I used PBE+D3 in SIESTA 5.4.2 to find which of 9 crystals that contain selenium reaches a maximum zone-centre phonon frequency without LO shift of 324.8 cm⁻¹. The tolerance was 5.0 cm⁻¹, and each run covered one candidate.

Each candidate's mean nearest-neighbour distance is known from earlier calculations, as follows:

| candidate | structure | mean nearest-neighbour distance (Å) |
|---|---|---|
| InSe | C2/m | 2.721 |
| Bi2Sb2Te3Se3 | C2/m | 2.944 |
| HgCdSe2 | P3m1 | 2.642 |
| Zn2TeSe | P3m1 | 2.530 |
| Ga4TeSeS2 | P3m1 | 2.469 |
| MgZn3Se2S2 | P3m1 | 2.401 |
| In2SeS | P-6m2 | 2.629 |
| MgHgTeSe | R3m | 2.672 |
| Li2Ag2TeSe | P4mm | 2.744 |

I went by a trend seen in earlier results for crystals that contain selenium. Those with a larger mean nearest-neighbour distance mostly have a lower maximum zone-centre phonon frequency without LO shift.

I started with Zn2TeSe, which gives 213.3 cm⁻¹. The result is below the target. I moved to a crystal with a smaller mean nearest-neighbour distance, MgZn3Se2S2 with 2.401 Å. It comes out at 391.3 cm⁻¹. Joining the last two results with a straight line, the target falls at a mean nearest-neighbour distance of about 2.449 Å. Of the remaining crystals, Ga4TeSeS2 is closest, at 2.469 Å. It gives 321.4 cm⁻¹. That settles it, after three runs in total.